We search 14 single layers for an ionisation energy of 5.28 eV. The tolerance is 0.07 eV. Candidates are calculated one at a time with PBE+rVV10L in VASP.

The mean nearest-neighbour distance of every candidate is known from earlier calculations. Here they are.

| candidate | mean nearest-neighbour distance (Å) |
|---|---|
| MoSe2 | 2.54 |
| ZrSe2 | 2.70 |
| InS | 2.54 |
| TiS2 | 2.44 |
| MoS2 | 2.41 |
| Bi2Te3 | 3.11 |
| BiSbTe3 | 3.07 |
| WTe2 | 2.73 |
| TiTe2 | 2.80 |
| TiSe2 | 2.58 |
| ZrTiSnS6 | 2.48 |
| Sn2SeS | 2.68 |
| ZrTiPtS6 | 2.44 |
| WSe2 | 2.54 |

Earlier results on single layers help here. Where the mean nearest-neighbour distance is larger, the ionisation energy is mostly lower. The next candidate is chosen on this basis. The search begins with MoS2, which gives 5.95 eV. We are above the target. We pick a crystal with a larger mean nearest-neighbour distance. That is TiSe2, with 2.58 Å, and it gives 6.13 eV. The result for TiSe2 moved away from the target, against the rule of thumb. So the mean nearest-neighbour distance is not all that counts. The search continues. We are above the target. We pick a crystal with a larger mean nearest-neighbour distance. That is TiTe2, with 2.80 Å, and it gives 5.27 eV. The target was 5.28 eV. This crystal meets it, so the search stops here.